The target is a mean nearest-neighbour distance of 2.1842 Å for MoN (NiAs type), with an accepted deviation of 0.0010 Å. The required biaxial strain in the (0001) plane is found from a series of r2SCAN calculations in the unnamed plane-wave code. Only the settings 0, +0.75, +1.5 and +2.25 % are available for runs.

The first run is made at 0 % and gives 2.1714 Å. So far the result is too low. It is known that stretching a crystal usually moves its atoms apart. The search is therefore moved to +0.75 %, and 2.1767 Å is obtained.

A straight line through the last two runs reaches the target at about +1.81 %. The nearest available setting, +1.5 %, is used next and gives 2.1822 Å. To continue the change that moved the value toward the target, the next run is placed at +2.25 %. The result is 2.1875 Å. The target of 2.1842 Å is bracketed by the results for +1.5 % and +2.25 %, two adjacent settings, and no further setting can be tried. Since neither result is within the tolerance, the search is ended without a match. The closest result, 2.1822 Å, belongs to +1.5 %. Interpolating linearly gives about +1.78 % for the target.